For Al3GaB2N6 (P3m1), we look for the pressure that brings the minimum direct gap to 5.35 eV, within 0.02 eV. The runs are done with HSE06@PBE in GPAW 26.7.0. Before these calculations, all structures were relaxed with a different method, r2SCAN. Runs can only be done at 0, 2.5, 5 and 10 GPa. Nothing in between is available.

The first run, at 0 GPa, gives 5.01 eV. Run 1 was at an end of the available range. The value was too low. The search continues on the one remaining side. Setting 5 GPa gives 5.18 eV. From a linear estimate through the last two points, the target lies near 10.0 GPa. The closest available setting, 10 GPa, yields 5.34 eV. This meets the tolerance, which ends the search after three runs.